## Screening crystals that contain nitrogen for a given longitudinal speed of sound

This section identifies which of 15 crystals that contain nitrogen reaches a longitudinal speed of sound of 8.374 km/s to within 0.100 km/s. Each candidate is calculated in turn with MACE-MPA-0 in MACE 0.3.16.

Earlier calculations provide the volume per atom of each candidate, listed as follows.

```
candidate	volume per atom (Å³)
Ti2NbN3 (C2/m)	9.976
ZrHf3N4 (Cmmm)	11.796
HfTiCN (P4mm)	11.137
Al6GaInN8 (C2/m)	9.257
Ti3NbN4 (Pmmm)	9.874
In2PN (P-4m2)	20.456
Zr3Ta5N8 (Amm2)	11.196
NbMo2N3 (P-3m1)	10.300
Ta3C2N (R32)	11.426
GaIn5N6 (Pmm2)	15.354
Y2Sc2InN5 (P1)	13.127
Hf4TiCN4 (R3m)	11.421
ZrTiCrN3 (Imm2)	10.192
NbCrMo2N4 (P-3m1)	9.882
Al3PN2 (Cmc2_1)	13.347
```

Among crystals that contain nitrogen, a larger volume per atom mostly goes with a lower longitudinal speed of sound, according to earlier results. The search uses this trend. NbCrMo2N4 is calculated first and gives a longitudinal speed of sound of 8.626 km/s. The value is too high. We therefore turn to NbMo2N3, whose volume per atom is larger at 10.300 Å³, and obtain 8.429 km/s. The search is thus complete after two runs, with this crystal as the result.